Searching crystals of three elements for a given maximum zone-centre phonon frequency without LO shift

Target: a maximum zone-centre phonon frequency without LO shift of 465 cm⁻¹, within 20 cm⁻¹. Candidates: 12 crystals of three elements. Each is calculated in turn with MACE-MPA-0 in MACE 0.3.16.

Known values of the volume per atom, from earlier calculations:

\begin{tabular}{lrr}
\hline
candidate & structure & volume per atom (Å³) \\
\hline
Ga3AlAs4 & I-42m & 23.58 \\
Mn2Co3Pt3 & P-4m2 & 13.50 \\
TaPO & P2\_1/c & 14.40 \\
Ti2SiGe & Pmn2\_1 & 15.37 \\
Mg2ZrO4 & Imma & 12.22 \\
Co3RhSi4 & R3 & 11.45 \\
As2SeO2 & I4/mmm & 14.80 \\
In3Cu4Sn & Pmm2 & 18.33 \\
MgCuO2 & R-3m & 9.68 \\
TiFeSb & half-Heusler & 17.42 \\
GeSnS4 & Cmmm & 22.22 \\
MgSi2O4 & Imma & 10.93 \\
\hline
\end{tabular}

Among crystals of three elements, a larger volume per atom has mostly gone with a lower maximum zone-centre phonon frequency without LO shift in earlier results. The choice follows this trend.

Ga3AlAs4 comes first. Its maximum zone-centre phonon frequency without LO shift is 329 cm⁻¹. Too low. Next comes In3Cu4Sn, with a smaller volume per atom of 18.33 Å³. Result: 175 cm⁻¹. Contrary to the guide, In3Cu4Sn moves the result away from the target. Other factors besides the volume per atom matter here. The search continues. Since the value is too low, MgSi2O4 is tried next for its smaller volume per atom of 10.93 Å³. It gives 755 cm⁻¹. A linear estimate from the last two results gives a volume per atom of about 14.63 Å³. The closest remaining candidate is As2SeO2, with 14.80 Å³. It gives 472 cm⁻¹. After four runs, As2SeO2 reaches the target with 472 cm⁻¹.